Among 9 crystals of space group Cmme, we look for a bulk modulus of 58.40 GPa, within 7.00 GPa, by computing one candidate at a time with PBEsol in VASP.

For each candidate, the volume per atom is known from earlier calculations, as the following table shows.

```
candidate  volume per atom (Å³)
Mg3AsP                     22.4
Mg3SbAs                    25.9
NbMo                       16.3
Al2CoCu                    12.1
NaAgAu2O2                  17.8
NaAuO                      18.5
WMoSi4                     13.3
LiAuO                      14.4
CuAuO                      14.8
```

The choice of candidates follows a trend seen in earlier results for crystals of space group Cmme. In these, a larger volume per atom usually comes with a lower bulk modulus. For Mg3SbAs, the first candidate, the calculation gives 45.08 GPa. Since the result is too low, the next candidate has a smaller volume per atom. NaAuO (18.5 Å³) gives 47.50 GPa. To bring the value up, we move to NaAgAu2O2, which has a smaller volume per atom (17.8 Å³). Its result is 63.32 GPa. The value matches the target of 58.40 GPa within the tolerance, so this crystal ends the search after three runs.